Si3Ge4Sn (Amm2): dependence of the volume per atom on biaxial strain in the (010) plane

Calculations with PBEsol in CP2K were used to find the biaxial strain in the (010) plane that brings the volume per atom of Si3Ge4Sn (Amm2) to 23.33 Å³ within 0.04 Å³. The computed settings are restricted to -3, -2, -1 and 0 %.

The search starts at 0 %, with a result of 23.65 Å³.

The result is too high. The side of the next step is fixed by the fact that stretching a crystal usually gives it more volume, and the run at -2 % gave 22.99 Å³.

A linear estimate based on the last two runs gives about -1.0 %. Of the available settings, -1 % is closest. It yields 23.31 Å³.

The deviation from the target of 23.33 Å³ is within the tolerance, and the search ends after three runs.